Using PBEsol in the unnamed code, we look for the uniaxial strain along z at which the volume per atom of SrTiO3 (cubic perovskite) comes to 12.06 Å³, with a tolerance of 0.02 Å³. The calculations are possible at 0, +0.6, +1.8, +2.4 and +3 % and at no other setting.

The first run, at +0.6 %, gives 11.85 Å³. So far the result is too low. We know that stretching a crystal usually gives it more volume. This points to +1.8 %, which yields 12.00 Å³. A linear estimate from the last two points puts the target at about +2.28 %. The closest setting available is +2.4 %, and it yields 12.07 Å³. This lies within the tolerance of the target, so the search ends after three runs.